To find the strain along [1-100] under uniaxial stress that brings the density of Mo2SeS3 (P3m1) to 5.414 g/cm³ (within 0.007 g/cm³), I ran a series of PET-MAD-S 1.6+D3(BJ) calculations with UPET. You can't pick an arbitrary value here. Runs are possible only at 0, +1.2, +2.4 and +3.6 %.

The first run, at +3.6 %, gives 5.366 g/cm³.

At this point the result is too low. The physics helps here: stretching a crystal usually lowers its density. So +2.4 % is the sensible next step, and it returns 5.412 g/cm³.

That is within the tolerance, so the search stops here.